In this search, the setting that changes is the biaxial strain in the (001) plane, and the goal is a volume per atom of 8.290 Å³ for YH3 (Fm-3m), within 0.006 Å³. All runs use AM05 in SIESTA. It helps to keep in mind that the calculations cover just -2.4, -1.2, 0, +1.2 and +2.4 %, and nothing beyond these settings.

Starting at 0 %, the calculation returns 8.329 Å³.

It is known that stretching a crystal usually gives it more volume. Because the result obtained so far is too high, the next run uses -2.4 %, and it yields 8.290 Å³.

This is close enough to the target of 8.290 Å³, so the search stops after two runs.